Out of 9 crystals that contain selenium, we wanted the one whose band gap is 1.5 eV, give or take 0.1 eV. Each candidate was calculated in turn with r2SCAN+D4, using the unnamed code. The table below gives the mean atomic mass of each candidate, which was known in advance.

```json
[
  {"candidate": "SnSe (Fm-3m)", "mean atomic mass (u)": 99},
  {"candidate": "SnSe (Cmcm)", "mean atomic mass (u)": 99},
  {"candidate": "GaSe (P-6m2)", "mean atomic mass (u)": 74},
  {"candidate": "InSe (P6_3/mmc)", "mean atomic mass (u)": 97},
  {"candidate": "Li2Se (antifluorite)", "mean atomic mass (u)": 31},
  {"candidate": "MgSe (P6_3mc)", "mean atomic mass (u)": 52},
  {"candidate": "PbSe (Cmcm)", "mean atomic mass (u)": 143},
  {"candidate": "InSe (P-6m2)", "mean atomic mass (u)": 97},
  {"candidate": "WSe2 (R3m)", "mean atomic mass (u)": 114}
]
```

For crystals that contain selenium, earlier results suggest a trend: the mean atomic mass and the band gap tend to move in opposite directions, so those with a higher mean atomic mass mostly have a smaller band gap. This guides which one to pick.

The first candidate is SnSe (Fm-3m), and its band gap comes out at 0.4 eV.

Too low, so the next choice is a crystal whose mean atomic mass is lower. That is GaSe, at 74 u, and it comes out at 1.5 eV.

This is close enough to the target of 1.5 eV, so the search ends here, after two runs.